### A wanted effective hole mass and where to find it among crystals that contain magnesium

We now ask which of 8 crystals that contain magnesium has an effective hole mass of 0.21 mₑ, within 0.02 mₑ, calculating the effective hole mass for one candidate at a time with HISS in the unnamed code. Before starting, we list the minimum direct gap of each candidate, which is known from earlier calculations.

```
candidate    structure  minimum direct gap (eV)
MgGaInSe4          R3m                    0.828
MgHg4Se5         I-4m2                    0.748
Mg2AlAgSe4       I-42m                    3.423
MgAg2SnTe3S         Cc                    1.231
Mg2GaAgTe4       I-42m                    2.568
MgBeSi2As4         I-4                    2.059
MgBePb2As4         I-4                    0.701
MgHg4S5          I-4m2                    1.373
```

Among crystals that contain magnesium, a larger minimum direct gap has mostly gone together with a larger effective hole mass in earlier results. We use this trend to decide which candidate to try next. The first candidate is Mg2AlAgSe4, and the calculation gives an effective hole mass of 1.45 mₑ. This is too high, so a crystal with a smaller minimum direct gap is chosen next: MgBePb2As4, with a minimum direct gap of 0.701 eV. It gives 0.13 mₑ. By a linear estimate from the last two results, the target should lie at a minimum direct gap of about 0.866 eV. The candidate left that comes nearest is MgGaInSe4, with 0.828 eV, and its result is 0.55 mₑ. As the last result is too high, we pick MgHg4Se5, whose minimum direct gap of 0.748 eV is smaller, and find 0.17 mₑ. So the search comes to an end without finding the crystal. If the guiding rule holds, its minimum direct gap ought to lie between 0.748 eV and 0.828 eV, and the results gathered so far agree with that, but no candidate we have not yet tried has a minimum direct gap in this range. The closest value we obtained was 0.17 mₑ, for MgHg4Se5.